## Search over thickness of a film with (100) faces for a target band gap in GaAlN2 (P-4m2)

Using Quantum ESPRESSO with PBEsol, we look for the thickness of a film with (100) faces at which the band gap of GaAlN2 (P-4m2) comes to 1.996 eV, to within 0.040 eV. Runs are possible only at 4.7, 7.9, 11 and 14.1 Å.

The search begins at 7.9 Å, with a result of 1.813 eV. Since the value is too low and a single run cannot tell the direction, 4.7 Å is tried next, giving 1.369 eV.

Since the last step moved away from the target, the next run is at 11 Å on the other side, giving 1.991 eV. The target of 1.996 eV is met within the tolerance, and the search is complete after three runs.